At which strain along the line at right angles to a shortest lattice vector under uniaxial stress does the minimum direct gap of In4TeSeS2 (single layer) reach 2.300 eV, within 0.020 eV? Calculations with GLLB-SC in GPAW 26.7.0 answer this. All crystal structures had been relaxed with r2SCAN before these calculations. The calculations are limited to -2, -1, 0, +1 and +2 %.

A first calculation at 0 % yields 2.392 eV.

The value is too high. With only one point, the direction is unclear, so we try -2 %, which gives 2.531 eV.

A straight line through the last two runs reaches the target near +1.3 %. The nearest available setting, +1 %, gives 2.310 eV.

At +1 %, 2.310 eV meets the target of 2.300 eV, after three runs.